Crystals of space group Pm: search for a crystal with the required minimum direct gap

Among 11 crystals of space group Pm, a crystal with a minimum direct gap of 1.34 eV (tolerance 0.06 eV) was sought. Each candidate was calculated in turn with RPBE in SIESTA. The mean nearest-neighbour distance of each candidate was already known from earlier calculations and is listed below.

| candidate | mean nearest-neighbour distance (Å) |
|---|---|
| Mg2Zn2SeS3 | 2.4451 |
| Ga3InN4 | 2.0075 |
| ZnCd5Se5S | 2.6183 |
| HfWO5 | 1.9097 |
| YGa3N4 | 2.0110 |
| Zn2Hg2SeS3 | 2.4755 |
| MgZnCd2O4 | 2.0692 |
| TiWO5 | 1.8725 |
| Zn2Cd2SeS3 | 2.4679 |
| Ga3AlN4 | 1.9482 |
| WSnO5 | 1.9265 |

Among crystals of space group Pm, earlier data showed mean nearest-neighbour distance and minimum direct gap mostly moving in opposite directions: a larger mean nearest-neighbour distance usually meant a smaller minimum direct gap. Candidates were picked accordingly.

Zn2Hg2SeS3 was calculated first. Its minimum direct gap came out at 0.41 eV. With the result too low, the search moved to a smaller mean nearest-neighbour distance: YGa3N4 (2.0110 Å), which gave 1.38 eV. The calculation for YGa3N4 gave 1.38 eV, which met the target of 1.34 eV. In total, two runs were needed.